We're looking through 12 crystals that contain potassium for a volume per atom of 28.4 Å³, with a tolerance of 0.5 Å³. The volume per atom of each candidate is calculated with PBE+U in VASP as we go. For every candidate, we already know the mean atomic mass, listed here:

```
candidate   structure  mean atomic mass (u)
RbKCrO3          Cmce                    37
KV2FeO7          P2/c                    28
KLaMnO4        P4/nmm                    42
KV3Cr4O12         R-3                    30
RbK2Ni2O4        Cmcm                    38
K2Tl3FeO4        Ibam                    81
Cs4K2Fe2O5   P4_2/mnm                    62
K2HfMn3F12       R-3m                    36
Cs2KCoF6       I4/mmm                    48
K2CoO2         P2_1/c                    34
KFeSi3O8          P-1                    24
KNbV2O8           R-3                    30
```

Going by earlier results for crystals that contain potassium, those whose mean atomic mass is higher mostly have a volume per atom that is larger. That steers the next pick.

The search opens with K2CoO2, with a volume per atom of 19.9 Å³. Below the target. Next is Cs4K2Fe2O5, whose mean atomic mass is higher at 62 u, giving 25.7 Å³. A linear estimate from the last two results suggests a mean atomic mass of roughly 75 u. The nearest remaining candidate is K2Tl3FeO4, with 81 u, and it gives 28.2 Å³. The crystal K2Tl3FeO4 meets the target with 28.2 Å³, after three runs.